Finding the shear strain between [110] and [001] that gives SnO2 (Fd-3m) a chosen minimum direct gap

Which shear strain between [110] and [001] gives SnO2 (Fd-3m) a minimum direct gap of 2.53 eV? We accept any result within 0.01 eV. To find out, we run r2SCAN calculations in GPAW. Keep in mind that only a few settings are available. They are 0, +1.5, +3 and +4.5 %.

Let us start with +4.5 %. The result is 2.48 eV. A result that is too low at the outermost setting leaves only one direction open. The subsequent run therefore used +1.5 %, for which the value was 2.58 eV.

The last two runs define a straight line. That line hits the target near +3.0 %. We run at +3 %, the nearest setting, and obtain 2.53 eV. The result is close enough to the target of 2.53 eV. We can stop the search now.

Here are all the runs from this text, one per row, in the order they were made.

```
strain (%)  minimum direct gap (eV)
4.5                            2.48
1.5                            2.58
3                              2.53
```